## Selecting crystals that contain bismuth by band gap

This entry searches 13 crystals that contain bismuth for a band gap of 0.6 eV within 0.1 eV. Each candidate is calculated in turn with PBEsol in FLEUR. All crystal structures are those relaxed with PBE before the present runs. The candidates and their mean atomic masses, known in advance:

| candidate | structure | mean atomic mass (u) |
|---|---|---|
| NaSr3BiO6 | R-3c | 53.7 |
| CuBiSCl2 | Cmcm | 75.1 |
| NaZr2BiO6 | Fm-3m | 51.0 |
| SnPbBiP | R3m | 141.5 |
| Ni3Sn3Bi | Cm | 105.9 |
| PdBi2 | C2/m | 174.8 |
| Na3BiSe3 | P2_13 | 73.6 |
| RbBiS2 | R-3m | 89.6 |
| GaIn3Bi4 | P-43m | 156.3 |
| AgBiO2 | P6_3/mmc | 87.2 |
| GaBiO3 | R3c | 65.3 |
| CuBiTeO | P4/nmm | 104.0 |
| LaAl2BiO6 | P-3m1 | 49.8 |

Among crystals that contain bismuth, a higher mean atomic mass has mostly gone with a smaller band gap in earlier results. The choice of the next candidate relies on this, within crystals that contain bismuth only.

The search begins with Na3BiSe3, whose band gap comes out at 1.8 eV. The result exceeds the target. Next is SnPbBiP, whose mean atomic mass is higher at 141.5 u, and it gives 0.0 eV. The last two results, joined by a straight line, point to a mean atomic mass of about 118.9 u. Of the remaining crystals, Ni3Sn3Bi (105.9 u) is nearest, with 0.0 eV. The next candidate, AgBiO2, has a lower mean atomic mass of 87.2 u and gives 0.7 eV. This crystal is the one sought, and the search ends after four runs.